Here we search for the biaxial strain in the (100) plane that gives Ni3Cu3Sn2 (Pmm2) a volume per atom of 13.36 Å³, within 0.02 Å³, using r2SCAN in VASP. Keep in mind that runs can be done at 0, +1, +2 and +3 % and nowhere in between.

The first run, at 0 %, gives 13.21 Å³.

The current value is too low. Since stretching a crystal usually gives it more volume, we choose +2 %, and the result is 13.50 Å³.

A linear estimate from the last two runs points to about +1.0 %, so we run at +1 %, the closest setting, and get 13.35 Å³.

This meets the target within the tolerance, and the search ends.